For LaIn2Ni (Cmmm), we searched for the shear strain between [001] and [100] at which the mean nearest-neighbour distance equals 2.7763 Å to within 0.0004 Å, using PET-OMat-S as implemented in UPET. Runs could be performed only at 0, +0.75, +1.5 and +2.25 %.

Starting at +1.5 %, we obtain 2.7737 Å. This falls short of the target. A second run, at +2.25 %, is needed to see which way the value moves, and it gives 2.7711 Å. The linear estimate based on the last two runs is about +0.75 %. At +0.75 %, the nearest setting available, the result is 2.7763 Å. This is within the tolerance of the target, and the search ends here.

To make the procedure easier to follow, the runs described above are listed here in the order they were made.

\begin{tabular}{lr}
\hline
strain (\%) & mean nearest-neighbour distance (Å) \\
\hline
1.5 & 2.7737 \\
2.25 & 2.7711 \\
0.75 & 2.7763 \\
\hline
\end{tabular}